For Y2ScCu3O6 (C2/m), the share of Cu replaced by Ag that gives a mean nearest-neighbour distance of 1.91 Å, within 0.01 Å, is sought with r2SCAN calculations in the unnamed plane-wave code. The search is limited to runs at 0, 33.3, 66.7 and 100 %.

At 66.7 %, the result is 2.03 Å. Too high so far. With a single run the direction is unknown, so 33.3 % is tried next: 1.97 Å. Not far enough yet. Continuing to 0 % gives 1.92 Å. The result lies within tolerance, and the search is complete after three runs.